Finding which of the 11 elemental crystals has a Fermi velocity of 13.370 ×10⁵ m/s, within 0.500 ×10⁵ m/s, meant calculating the candidates one after the other, which I did with revPBE in Quantum ESPRESSO.

For each candidate, the volume per atom is known from earlier calculations. Here they are:

| candidate | volume per atom (Å³) |
|---|---|
| Bi (Pm-3m) | 35.8 |
| Ir (fcc) | 14.6 |
| W (bcc) | 16.3 |
| Pt (fcc) | 15.8 |
| As (Pm-3m) | 20.9 |
| Sb (bcc) | 27.6 |
| Ta (bcc) | 18.5 |
| Ta (fcc) | 19.0 |
| Fe (fcc) | 10.9 |
| Au (bcc) | 18.3 |
| Sb (Pm-3m) | 30.6 |

Earlier results for elemental crystals show that those with a larger volume per atom mostly have a higher Fermi velocity, and I used this to guide the choice.

For W, the first one I calculated, the result was 7.812 ×10⁵ m/s. The value fell short, so I went on to Sb (bcc), whose volume per atom of 27.6 Å³ is larger. It came out at 13.816 ×10⁵ m/s. That matches 13.370 ×10⁵ m/s, so this crystal is the one the search was after.